Target density for Ru (hcp): search over biaxial strain in the (0001) plane

This search targets a density of 11.896 g/cm³, within 0.020 g/cm³, for Ru (hcp), varying the biaxial strain in the (0001) plane. All runs use optB88-vdW in CP2K 2026.2. Calculations are available only at the following settings: -1, -0.5, 0, +0.5 and +1 %.

At 0 %, the first run yields 12.015 g/cm³. It is known that stretching a crystal usually lowers its density. As the value was too high, the search moved to +1 %, and the result was 11.849 g/cm³. The linear estimate from the last two runs is about +0.72 %. The run is made at +0.5 %, the nearest available setting, and gives 11.931 g/cm³. The target of 11.896 g/cm³ falls between the results for +0.5 % and +1 %, which are neighbouring settings. Both results miss it by more than the tolerance. The nearest is +0.5 %, which gives 11.931 g/cm³. On a straight line between the two, the target corresponds to roughly +0.71 %.